We search 17 crystals of two elements for a density of 7.904 g/cm³, within 0.500 g/cm³, calculating one candidate at a time with PET-MAD-S 1.6 in UPET 0.3.1.

We start with what we have, the mean atomic mass of every candidate:

| candidate | structure | mean atomic mass (u) |
|---|---|---|
| Mg3Bi | Cu3Au type | 70.47 |
| InAg5 | R32 | 109.03 |
| Mg3Sn | P6_3/mmc | 47.91 |
| RuMo | R-3m | 98.51 |
| Cu3Sn | Fm-3m | 77.34 |
| Au2Pb | cubic Laves | 200.38 |
| Pd2Pb | P6_3/mmc | 140.01 |
| ZrW9 | P-6m2 | 174.58 |
| LaI3 | P6_3/m | 129.90 |
| InAu3 | Fm-3m | 176.43 |
| AlSb | zinc blende | 74.37 |
| SiGe7 | P3m1 | 67.06 |
| SrLa | Cmmm | 113.27 |
| ZrO2 | I4_1/amd | 41.07 |
| ReGe2 | C2/m | 110.49 |
| HgSe | wurtzite | 139.78 |
| ZrS2 | P4_2/nmc | 51.78 |

For crystals of two elements, earlier results tell us something useful: when the mean atomic mass is higher, the density is mostly higher too. So we let the mean atomic mass steer the search.

The first candidate is AlSb, which gives 4.178 g/cm³.

Since we're below the target, we try SrLa, with its higher mean atomic mass of 113.27 u. It gives 4.418 g/cm³.

That lands too low. We choose Pd2Pb, which has a higher mean atomic mass of 140.01 u, and get 12.249 g/cm³.

A straight line through the last two results puts the target at a mean atomic mass of about 125.17 u. Of the crystals left, LaI3 comes nearest, at 129.90 u, and gives 5.390 g/cm³.

If we draw a straight line through the last two points, the target sits near a mean atomic mass of 133.61 u. The closest remaining candidate is HgSe, at 139.78 u, and it gives 7.787 g/cm³.

That is the one we want, so we stop the search after five runs.